Runs at different values of the strain along [001] under uniaxial stress were performed with PBEsol in the unnamed plane-wave code in order to bring the volume per atom of Na4TiP2O9 (Cmme) to 12.908 Å³, within 0.010 Å³. The settings accessible to the calculations are restricted to -1, 0, +1 and +2 %.

The initial run is performed at 0 % and gives 12.973 Å³. The last value was found to be too high. This points to the side of −1 %, because stretching a crystal usually gives it more volume, and a value of 12.904 Å³ was obtained with that setting. This result meets the target within the tolerance. The search was accordingly concluded, two runs having been made in all. An interpolation between the runs places the exact value of 12.908 Å³ at about −0.94 %.